# Choosing the biaxial strain in the (001) plane to tune the volume per atom of VIn2PO8 (Amm2)

Using CP2K and rev-vdW-DF2, we sought the biaxial strain in the (001) plane at which the volume per atom of VIn2PO8 (Amm2) comes to 13.446 Å³, with a tolerance of 0.030 Å³. The calculations are limited to 0, +1.2, +2.4 and +3.6 %.

First result: 13.630 Å³, at +3.6 %. So far the result is too high, and stretching a crystal usually gives it more volume. The search therefore moves to +2.4 %, with 13.450 Å³. That matches 13.446 Å³ within tolerance, so the search stops here, after two runs.